Out of 14 crystals that contain tin, we look for a crystal whose minimum direct gap comes to 1.03 eV, allowing 0.06 eV. Its minimum direct gap is computed candidate by candidate with rev-vdW-DF2 in VASP 6.6.1.

Before the search begins, it helps to recall the volume per atom of each candidate, which earlier calculations have already provided. These values are given in the following table.

```
candidate          volume per atom (Å³)
GeSnF4 (P4/nmm)                  15.227
SnPbO2 (P4/nmm)                  19.311
SnPbO2 (Pmn2_1)                  18.976
MgSn3O4 (Amm2)                   17.826
ZnSnO2 (Cm)                      14.637
GeSnS2 (Pmn2_1)                  22.666
SnO2 (CdI2 type)                 13.612
PtSnS4 (P2/m)                    20.665
Sn2H2Se (C2/m)                   20.681
SnSb2Te2Se2 (R3m)                29.731
SnPb4Te4S (R3m)                  32.330
Pt2Sn2SeS7 (P3m1)                20.996
Sn4SeS3 (Imm2)                   24.799
Sn6SeO5 (Amm2)                   19.835
```

The choice of candidates is guided by what earlier results show for crystals that contain tin, namely that those with a larger volume per atom mostly have a smaller minimum direct gap.

1. The search begins with SnSb2Te2Se2, which yields 0.27 eV.
2. Since the value lies below the target, we turn to a crystal with a smaller volume per atom, namely Sn4SeS3 with 24.799 Å³, and obtain 0.51 eV.
3. From the last two points, a straight line reaches the target at a volume per atom of about 14.113 Å³. We therefore calculate SnO2, whose volume per atom of 13.612 Å³ is closest, and obtain 1.72 eV.
4. The linear estimate based on the two most recent results is a volume per atom of about 19.991 Å³. Sn6SeO5 comes closest among the remaining crystals, at 19.835 Å³, and gives 1.01 eV.

Because this result meets the target of 1.03 eV within the tolerance, this crystal is the one the search was after.